To find the biaxial strain in the (001) plane that gives Cd5Hg2Te6Se (Imm2) a mean nearest-neighbour distance of 2.805 Å (within 0.001 Å), I ran the unnamed code with r2SCAN at several settings. Keep in mind that the settings are limited to 0, +1, +2 and +3 %.

At 0 %, the result was 2.787 Å. So far the value is too low. Since stretching a crystal usually moves its atoms apart, the next setting should be +2 %. It gives 2.799 Å.

Drawing a straight line through the last two points gives about +3.0 %. The closest I could run was +3 %, which gave 2.805 Å. This lies within the tolerance of the target. The search took three runs.